Which of these 10 crystals of space group P-3m1 that contain tellurium has an elastic constant C13 of 33 GPa, within 1 GPa? The elastic constant C13 is calculated with PET-OMat-S in UPET 0.3.1, one candidate at a time. Earlier calculations already give the mean nearest-neighbour distance for every candidate, as listed here.

| candidate | mean nearest-neighbour distance (Å) |
|---|---|
| CoPtTe2 | 2.6798 |
| Ge2SnTe2Se | 2.9721 |
| MnCuTe2 | 2.8029 |
| CrCuTe2 | 2.7839 |
| CrAuTe2 | 2.8442 |
| ScAuTe2 | 2.9653 |
| CrAgTe2 | 2.8422 |
| Mn3CoTe4 | 2.7588 |
| HgPb2Te3 | 3.1924 |
| GeSn2Te2Se | 3.0284 |

The choice here is guided by earlier results for crystals of space group P-3m1 that contain tellurium, where a larger mean nearest-neighbour distance has mostly come with a lower elastic constant C13.

1. The first candidate is CrCuTe2, and its elastic constant C13 comes out as 53 GPa.
2. To bring the value down, a crystal with a larger mean nearest-neighbour distance is needed. Ge2SnTe2Se, with a mean nearest-neighbour distance of 2.9721 Å, gives 36 GPa.
3. A straight line through the last two results puts the target at a mean nearest-neighbour distance of about 3.0053 Å. Of the candidates left, GeSn2Te2Se comes nearest, at 3.0284 Å, and gives 35 GPa.
4. Drawing a straight line through the two latest results, the target should lie near a mean nearest-neighbour distance of 3.1410 Å. The closest remaining candidate is HgPb2Te3 (3.1924 Å), which yields 32 GPa.

The result falls within the tolerance, so this crystal is the answer and no more candidates need checking.